**Screening crystals with the rock-salt structure for a chosen value of mean nearest-neighbour distance**

The question is which of 8 crystals with the rock-salt structure reaches a mean nearest-neighbour distance of 2.52 Å within 0.04 Å. Each candidate gets its own WC calculation in ABINIT. Each candidate is listed with its mean atomic mass, known beforehand.

| candidate | mean atomic mass (u) |
|---|---|
| VC | 31.48 |
| YS | 60.48 |
| InCl | 75.13 |
| TiC | 29.94 |
| YAs | 81.91 |
| SnSe | 98.84 |
| SnS | 75.38 |
| SnTe | 123.16 |

Earlier results for crystals with the rock-salt structure show that those with a higher mean atomic mass mostly have a larger mean nearest-neighbour distance. I use this to guide the choice.

For VC, the first candidate, I get 2.06 Å. To bring the value up I go to a higher mean atomic mass: InCl at 75.13 u gives 3.13 Å. The last two results define a straight line that reaches the target at a mean atomic mass of about 50.25 u. Of the candidates not yet calculated, YS (60.48 u) is closest, and its result is 2.73 Å. I am closing this search without a match. From the results so far and the rule that guided the search, the crystal I am looking for should have a mean atomic mass between 31.48 u and 60.48 u, but none of the untried candidates falls in that range. The closest result was that of YS, at 2.73 Å.